The question is which of 12 crystals that contain vanadium reaches a density of states near the Fermi level of 0.925 states/eV per atom, within 0.030 states/eV per atom. Each candidate is calculated in turn, with PBEsol in VASP. For each candidate, earlier calculations provide the mean nearest-neighbour distance. These values are listed below.

```
candidate         structure  mean nearest-neighbour distance (Å)
VPt               CsCl type                                 2.67
V2RuW               Heusler                                 2.61
Li2VCoS4               C2/m                                 2.34
V2PC               P6_3/mmc                                 2.14
VPbO4                  Cmmm                                 1.95
Ta2VCN2                  Pm                                 2.06
ZrVN2                P4/mmm                                 2.18
Zr2Ti2VN5               R3m                                 2.15
MgVO3      cubic perovskite                                 2.01
VPd                  P4/mmm                                 2.65
Ta4VC5                 R-3m                                 2.18
TaVBe2C2              P-6m2                                 1.96
```

Earlier data on crystals that contain vanadium: mean nearest-neighbour distance and density of states near the Fermi level mostly rise together. So a larger mean nearest-neighbour distance points to a higher density of states near the Fermi level. This guides the selection.

Ta4VC5 is calculated first. The density of states near the Fermi level is 0.382 states/eV per atom.

Too low. So the next candidate has a larger mean nearest-neighbour distance. This is V2RuW, at 2.61 Å. Result: 0.550 states/eV per atom.

This is too low. The next choice is VPt, whose mean nearest-neighbour distance is larger, at 2.67 Å. It gives 1.779 states/eV per atom.

A straight line through the last two results puts the target at a mean nearest-neighbour distance of about 2.63 Å. Closest among those left is VPd (2.65 Å), which gives 0.926 states/eV per atom.

This crystal is the one sought. The search ends.